Selecting from crystals that contain chlorine a crystal with a required maximum zone-centre phonon frequency without LO shift

The target is a maximum zone-centre phonon frequency without LO shift of 331 cm⁻¹, within 40 cm⁻¹, among 12 crystals that contain chlorine. Calculations with PBEsol in SIESTA were done for one candidate at a time. Earlier calculations give the mean nearest-neighbour distance for every candidate, as shown in the following table.

```
candidate   structure  mean nearest-neighbour distance (Å)
ScH2Cl         P6/mmm                               2.1280
KICl2            R-3m                               2.7736
LuH2Cl         P6/mmm                               2.2248
Cs3As2Cl9       P-3m1                               2.6893
Li6BrClO2      P4/mmm                               2.1084
SnClF          P4/nmm                               2.6641
Ca2PCl           R-3m                               2.8530
Rb2TiCl6        Fm-3m                               2.5829
Rb2CdPbCl6     P4/mmm                               2.8208
K2Na3Cl5       I4/mmm                               2.8241
LaClO          P4/nmm                               2.6117
Sc3C2Cl         P-3m1                               2.3341
```

Earlier results for crystals that contain chlorine show that those with a larger mean nearest-neighbour distance mostly have a lower maximum zone-centre phonon frequency without LO shift, and this was used to guide the choice of candidates.

The search started with Sc3C2Cl, giving a maximum zone-centre phonon frequency without LO shift of 619 cm⁻¹.

Since the result is too high, I moved to Rb2TiCl6, whose mean nearest-neighbour distance is larger at 2.5829 Å, and this gives 337 cm⁻¹.

This lies close enough to the target of 331 cm⁻¹, so the search ended with this crystal after two runs.